### Adjusting the biaxial strain in the (0001) plane to obtain a chosen volume per atom for YFe3 (R-3m)

This part of the report searches for the biaxial strain in the (0001) plane that gives YFe3 (R-3m) a volume per atom of 15.433 Å³, within 0.030 Å³, based on calculations with PBE in VASP. Only the settings -1.6, -0.8, 0, +0.8 and +1.6 % were available for the runs.

At +0.8 %, the first calculation gives 15.283 Å³.

Physics gives a clear hint here: stretching a crystal usually gives it more volume. With the value too low, the next setting to try was +1.6 %, and it produced 15.451 Å³.

That is within the tolerance, so this run concluded the search.

Interpolation between the runs places exactly 15.433 Å³ at roughly +1.514 %.